SiC (P6_3mc): biaxial strain in the (0001) plane needed for a given volume per atom

At which biaxial strain in the (0001) plane does SiC (P6_3mc) have a volume per atom of 11.03 Å³? Tolerance 0.03 Å³. Runs use PET-OMAD-S in UPET. The available settings are 0, +1.2, +2.4 and +3.6 %. Nothing in between can be run.

Run 1, at 0 %, gives 10.35 Å³. +2.4 % is next, because stretching a crystal usually gives it more volume and the value so far is too low. It gives 10.80 Å³. A line through the last two points hits the target near +3.6 %. Closest option is +3.6 %. Got 11.03 Å³. This meets the target of 11.03 Å³. Done after three runs.